Target ionisation energy: 5.483 eV, within 0.050 eV. Candidates: 10 films with (110) faces that contain selenium. Calculated one by one, PBEsol, SIESTA.

Band gap of the candidates, from earlier calculations:

\begin{tabular}{lrrr}
\hline
candidate & crystal structure & film & band gap (eV) \\
\hline
ZnSe(110) & zinc blende & 8.1 Å & 2.163 \\
Ti3Sn3Se2S10(110) & – & 8 Å, Se at the surface & 0.474 \\
GaInTl2Se4(110) & P2/m & 6.8 Å & 1.287 \\
GaAgSe2(110) & I-42d & 8.6 Å & 1.462 \\
Si4SeO7(110) & – & 12 Å, Se at the surface & 2.575 \\
Na2Se3(110) & Cmc2\_1 & 17.3 Å & 0.705 \\
GaCuSe2(110) & I-42d & 3.9 Å & 1.938 \\
Mg5Zn5Te6Se4(110) & – & 11 Å, Se at the surface & 1.869 \\
ZrSiSeO3(110) & – & 9 Å, Se at the surface & 1.207 \\
Pb5Te2Se3(110) & C2/m & 8.3 Å & 0.987 \\
\hline
\end{tabular}

For films with (110) faces that contain selenium, a larger band gap mostly goes with a higher ionisation energy. That is from earlier results. We use it to pick the next candidate. Started with Si4SeO7(110). Got 6.454 eV. Too high. Next comes GaInTl2Se4(110), whose band gap is smaller at 1.287 eV. Its result is 5.453 eV. So this crystal meets the target of 5.483 eV. Search finished after two runs.